Out of 11 crystals of space group P-3m1, which one has a minimum direct gap of 2.76 eV, within 0.09 eV? We calculate minimum direct gap one candidate at a time with optB88-vdW in CP2K. The table below collects the formation energy of the candidates, as found in earlier calculations.

```
candidate	formation energy (eV/atom)
CdGe2I6	-0.82
Hf2CN4	-1.43
Sc2Ge2Te5	-0.73
CdGe2Br6	-1.00
Y2Ge2Te5	-0.84
Hf5Se8S2	-1.53
Cs3BrCl2	-2.23
SrCa2As2	-1.26
TiSn2S6	-0.80
GaInSe2	-0.53
CdGe2Cl6	-1.14
```

In crystals of space group P-3m1, the trend from earlier results is that the minimum direct gap is mostly smaller where the formation energy is higher. We'll let that guide the choice.

1. First up is Sc2Ge2Te5: 0.88 eV.
2. This is too low. A crystal with a lower formation energy is next. This is Hf2CN4, with a formation energy of -1.43 eV/atom. It gives 2.84 eV.

This crystal fits, and the search ends after two runs.